**Selecting from crystals with the cubic Laves structure that contain nickel by transverse speed of sound**

The task: find one of 8 crystals with the cubic Laves structure that contain nickel whose transverse speed of sound is 1.98 km/s, within 0.05 km/s. We calculate candidates one by one with PBEsol in VASP. For each candidate, earlier calculations provide the mean nearest-neighbour distance. We list these values below.

| candidate | mean nearest-neighbour distance (Å) |
|---|---|
| CaNi2 | 2.644 |
| YNi2 | 2.643 |
| ScNi2 | 2.547 |
| ThNi2 | 2.699 |
| LaNi2 | 2.705 |
| LuNi2 | 2.606 |
| HfNi2 | 2.552 |
| TiNi2 | 2.474 |

For crystals with the cubic Laves structure that contain nickel, earlier results link the two properties: when the mean nearest-neighbour distance is larger, the transverse speed of sound is mostly lower. We choose candidates with this in mind.

The search begins with YNi2, at a transverse speed of sound of 2.61 km/s. We need a lower value, so we move to a larger mean nearest-neighbour distance. LaNi2 has 2.705 Å and gives 1.95 km/s. This is the crystal we are looking for, so the search ends.